The density of MgZnW2O8 (P2) as a function of the biaxial strain in the (001) plane

At what biaxial strain in the (001) plane does the density of MgZnW2O8 (P2) come to 6.862 g/cm³, within a tolerance of 0.010 g/cm³? This is settled by calculations at the PBE level in Quantum ESPRESSO. Calculations are, however, available only at 0, +1, +2 and +3 %, so the answer must be drawn from these settings alone.

Starting at 0 %, one obtains 7.130 g/cm³. +1 % is the setting taken next. The reasoning is straightforward: the value is at present too high, and stretching a crystal usually lowers its density. At +1 % the calculation gives 7.040 g/cm³. Taking the last two results to lie on a straight line gives an estimate of about +3.0 %, and the run is made at the nearest available setting, +3 %. It gives 6.858 g/cm³. This agrees with the target of 6.862 g/cm³ to within the tolerance, and the search ends after three runs.